We look for the strain along [010] under uniaxial stress that gives WMo3N4 (P2/m) a density of 10.758 g/cm³, within 0.010 g/cm³, using PBE calculations in the unnamed plane-wave code. Runs can only be set up at the following settings: 0, +1, +2 and +3 %.

The search begins at 0 %, which gives 10.849 g/cm³. So far the result is too high, and it is known that stretching a crystal usually lowers its density. The search therefore continues with +2 % and obtains 10.737 g/cm³. Between 0 % and +2 % the target must be crossed, so we run at +1 % and obtain 10.793 g/cm³. No setting meets the tolerance. The target of 10.758 g/cm³ lies between the results for +1 % and +2 %, two neighbouring settings, but neither is close enough. The closer one is +2 %, with 10.737 g/cm³. A straight line between the two results reaches 10.758 g/cm³ at about +1.6 %.